Task: determine the pressure for which the lattice parameter a of Ni3Pd (Fm-3m) equals 5.762 Å to within 0.005 Å, using SevenNet-0 calculations in SevenNet. Only 0, 2.5, 5 and 7.5 GPa may be used as settings for the runs.

At 0 GPa the result is 5.779 Å. At present the value is too high. It is known that pressure usually shortens the lattice parameters, so the search moves to 5 GPa. This gives 5.728 Å. A linear estimate from the last two runs puts the target near 1.7 GPa. We take the closest setting, 2.5 GPa, and obtain 5.753 Å. No setting meets the tolerance. The neighbouring settings 0 GPa and 2.5 GPa give results either side of the target of 5.762 Å, but neither lies close enough. The nearer is 2.5 GPa, with 5.753 Å, and a straight line between the two results reaches 5.762 Å at about 1.6 GPa.